The question is which of these 9 crystals that contain manganese has a volume per atom of 9.2 Å³, within 0.5 Å³. The volume per atom is calculated with PBE in VASP, one candidate at a time.

For each candidate the mean atomic mass is already available, as listed here.

| candidate | structure | mean atomic mass (u) |
|---|---|---|
| Mn5CoSb9 | P4/n | 95.3 |
| Pr3Mn7C2 | P-3m1 | 69.3 |
| ScMn2BiO6 | R3 | 46.0 |
| Mn3Co20C6 | Fm-3m | 48.8 |
| TbMn6Pb6 | P6/mmm | 133.2 |
| Tm2Mn3Zn3Sn3 | Amm2 | 95.9 |
| MnBO3 | R-3c | 22.7 |
| VMn2P12 | C2/c | 35.5 |
| Nd2MnAs2 | Cmcm | 98.7 |

The choice follows a trend seen in earlier results for crystals that contain manganese: those with a higher mean atomic mass mostly have a larger volume per atom as well.

For ScMn2BiO6, the first candidate, the result is 11.9 Å³. The result is above the target, so I moved to a crystal with a lower mean atomic mass, namely MnBO3 at 22.7 u. It gives 9.2 Å³. That result is within the tolerance of the target, so this is the crystal the search was after.